Calculations with GLLB-SC in GPAW are run on 13 crystals of four elements in turn. The aim is a minimum direct gap of 0.885 eV. The tolerance is 0.030 eV. rVV10 was used for an earlier relaxation of the crystal structures.

For all candidates, the mean atomic mass is known in advance. It is listed in the following table.

| candidate | structure | mean atomic mass (u) |
|---|---|---|
| ScGe2SbTe5 | P3m1 | 106 |
| In3GeSbSe7 | P3m1 | 91 |
| Ge4Sn4Te9S3 | P1 | 100 |
| SnBiSbS4 | R3m | 83 |
| MgGe2SnO4 | P4mm | 44 |
| GaB3As2N2 | Pmm2 | 35 |
| SnPb3TeSe3 | Pm | 138 |
| WMoTe3S | P3m1 | 116 |
| GeSnBi4Te8 | C2/m | 146 |
| ScGe2SbS5 | P3m1 | 52 |
| GeBi3SbTe7 | P3m1 | 143 |
| Ge3SnTeSe3 | Pm | 88 |
| GeSnBi4Se8 | C2/m | 119 |

For crystals of four elements, earlier results show a trend. Where the mean atomic mass is higher, the minimum direct gap is mostly smaller. The choice of candidates follows this trend.

Candidate one is Ge4Sn4Te9S3. It yields 0.806 eV. The target is higher than this result. The next choice is In3GeSbSe7, whose mean atomic mass is lower, at 91 u. It gives 0.894 eV. This is the crystal the search was looking for. It was found after two runs.